### Finding the biaxial strain in the (001) plane at which TiTaSi4 (C2/m) attains a chosen volume per atom

At what biaxial strain in the (001) plane does TiTaSi4 (C2/m) reach a volume per atom of 14.498 Å³, within 0.020 Å³? I addressed this with a series of MACE-MPA-0 calculations in MACE. Calculations can be carried out only at the following settings: -0.5, 0, +0.5 and +1 %.

The initial calculation at 0 % resulted in 14.460 Å³.

The value obtained so far was too low. Since stretching a crystal usually gives it more volume, I chose +0.5 % as the next setting, which gave 14.552 Å³. No available setting reached the target. The neighbouring settings 0 % and +0.5 % gave results on either side of 14.498 Å³, but neither fell within the tolerance. The closer of the two was 0 %, with 14.460 Å³, and a linear interpolation between them places the target at about +0.21 %.